This search covers 16 crystals that contain nitrogen. The aim is a formation energy of -0.548 eV/atom, within 0.050 eV/atom, calculated with PBEsol+D3 in SIESTA, one crystal after another. For each candidate, the mean nearest-neighbour distance is already known from earlier calculations. The table collects these values.

| candidate | structure | mean nearest-neighbour distance (Å) |
|---|---|---|
| SiGe3Sn2N8 | Pm | 1.8484 |
| Si2GeN4 | P2_1/m | 1.7516 |
| SiBPN4 | R3 | 1.5029 |
| LiNO2 | Imm2 | 1.5096 |
| Ga3P2N | Cc | 2.0988 |
| Ga6SbAs3N2 | P3m1 | 2.2268 |
| MgGeN2 | R-3m | 2.0850 |
| CuPN2 | I-42d | 1.7604 |
| Ca2ZnN2 | I4/mmm | 2.0457 |
| In6SbAs3N2 | P3m1 | 2.4200 |
| NaNO2 | Imm2 | 1.5699 |
| Ga6AsP4N | P1 | 2.1944 |
| Si4GeSnN8 | Pm | 1.7666 |
| CuSbN2 | I-42d | 2.0380 |
| Sn3N4 | P6_3/m | 2.0452 |
| Si2Ge3SnN8 | Pm | 1.8139 |

Earlier results for crystals that contain nitrogen show that those with a larger mean nearest-neighbour distance mostly have a higher formation energy. This guides the choice of candidates. First candidate: LiNO2. Its formation energy comes out at -1.148 eV/atom. Since the value is too low, we try SiGe3Sn2N8, which has a larger mean nearest-neighbour distance (1.8484 Å). Result: -0.280 eV/atom. A straight line through the last two results puts the target at a mean nearest-neighbour distance of about 1.7438 Å. Of the candidates left, Si2GeN4 comes nearest (1.7516 Å) and gives -1.030 eV/atom. Linear estimate: a mean nearest-neighbour distance of about 1.8138 Å. Nearest remaining candidate: Si2Ge3SnN8 (1.8139 Å). Result: -0.522 eV/atom. That settles it. This crystal is the one sought, found after four runs.